The question is at which biaxial strain in the (0001) plane the volume per atom of HfTi3WC5 (R3m) comes to 10.364 Å³, within 0.010 Å³. The runs use PBEsol in CP2K. Calculations can be done at -1.5, -1, -0.5 and 0 % and at no other setting.

First run at 0 %. Result: 10.430 Å³. Result so far: too high. From physics, stretching a crystal usually gives it more volume. The search therefore continues with -0.5 %, which gives 10.358 Å³.

The result is close enough to the target. No further run is needed. Exactly 10.364 Å³ lies at about -0.458 %, interpolated between the runs.